### Selecting a crystal by density from crystals of space group Pmma

We search 13 crystals of space group Pmma for a density of 8.395 g/cm³, within 0.300 g/cm³, running SevenNet-l3i5 in SevenNet on a single candidate at each step. The table below lists the known mean atomic mass for every candidate.

| candidate | mean atomic mass (u) |
|---|---|
| ZnCdSnO4 | 51.50 |
| Li2BiSbS4 | 59.11 |
| HfTiO4 | 48.39 |
| CuAuSn2 | 124.48 |
| Ba2SO | 80.68 |
| TiAu | 122.42 |
| GeSn | 95.67 |
| WGe | 128.24 |
| NbRh | 97.91 |
| LaHfNO2 | 72.68 |
| KLaZr2O6 | 45.64 |
| Si3Sn | 50.74 |
| SiGe | 50.36 |

For crystals of space group Pmma, earlier results indicate that the mean atomic mass and the density mostly rise together. The search therefore picks candidates by their mean atomic mass.

We start with HfTiO4, which gives 6.207 g/cm³.

This is too low, so the next candidate has a higher mean atomic mass: LaHfNO2, at 72.68 u. It gives 8.430 g/cm³.

This meets the target of 8.395 g/cm³, and the search stops after two runs.